Tuning the lattice parameter a of K (bcc) by share of K replaced by Li

At which share of K replaced by Li does the lattice parameter a of K (bcc) equal 3.48 Å, within 0.07 Å? PBEsol calculations in GPAW are used to answer this. Runs are available at 25, 50, 75 and 100 % and at no intermediate or further settings.

At 25 %, the first calculation gives 4.79 Å. The first run used a setting at one end of the available range, and the result was too high. Only settings on one side are therefore left, and 75 % was run next. It gave 4.00 Å.

Continuing in the same direction to 100 % gives 3.44 Å, as the previous step was too short. This is sufficiently close to the target of 3.48 Å, so the search ends after three runs.

The table below lists all runs described above in the order in which they were carried out.

| share replaced (%) | a (Å) |
|---|---|
| 25 | 4.79 |
| 75 | 4.00 |
| 100 | 3.44 |